The aim is to identify which of 15 crystals that contain tin has a maximum zone-centre phonon frequency without LO shift of 177 cm⁻¹, within 10 cm⁻¹. The maximum zone-centre phonon frequency without LO shift is calculated for one candidate at a time, using PBEsol in CP2K. The mean nearest-neighbour distance of each candidate is known from earlier calculations and is listed below.

| candidate | structure | mean nearest-neighbour distance (Å) |
|---|---|---|
| Cs2SnPbI6 | P4/mmm | 3.39 |
| SiGeSn2 | R3m | 2.54 |
| LiNiSn2 | P-3m1 | 2.64 |
| SrPtSn3 | I4mm | 2.84 |
| NiSn | NiAs type | 2.58 |
| Sn4Se3S | Pm-3m | 2.99 |
| HfSnSe2S2 | C2 | 2.45 |
| TaSn | P6_3/mmc | 2.65 |
| PdSnBr6 | R-3 | 2.56 |
| V4GeSn3 | Cm | 2.56 |
| Al3Sn | I4/mmm | 3.01 |
| Ni2AuSn | Heusler | 2.66 |
| CoSn | NiAs type | 2.59 |
| SnO2 | P4_2/mnm | 2.10 |
| Ni2AgSn | Heusler | 2.66 |

For crystals that contain tin, previous results indicate that the maximum zone-centre phonon frequency without LO shift is mostly lower where the mean nearest-neighbour distance is larger. The next candidate is chosen on this basis. The search begins with SiGeSn2. Its maximum zone-centre phonon frequency without LO shift is calculated to be 357 cm⁻¹. The value lies above the target. The search therefore moves to SrPtSn3, whose mean nearest-neighbour distance of 2.84 Å is larger, and obtains 183 cm⁻¹. The value agrees with the target of 177 cm⁻¹ within the tolerance, so this crystal is the one being looked for.